## Volume per atom of Zr3NbC4 (R-3m) as a function of biaxial strain in the (0001) plane

For Zr3NbC4 (R-3m), the biaxial strain in the (0001) plane is to be found at which the volume per atom equals 12.161 Å³ to within 0.030 Å³. The question is answered by calculations with PBEsol, using VASP 6.6.1. No settings other than -1, 0, +1 and +2 % were considered in the calculations.

The search is started at +2 %, where 12.605 Å³ is obtained. The next run used +1 %, which gave 12.433 Å³. This setting was chosen on the side indicated by physics, since stretching a crystal usually gives it more volume and the preceding value was too high. A linear estimate through the last two results gives about −0.6 %. The closest available setting, −1 %, is used next and yields 12.091 Å³. The target is enclosed by the runs at −1 % and +1 %. The intermediate setting 0 % is therefore used, and 12.262 Å³ is obtained. The closest result, 12.091 Å³, was obtained with −1 %, but it lies outside the tolerance, as does the result for the other neighbouring setting. Of the two settings, −1 % and 0 %, neither reaches 12.161 Å³, which lies between their results. Linear interpolation gives about −0.6 %.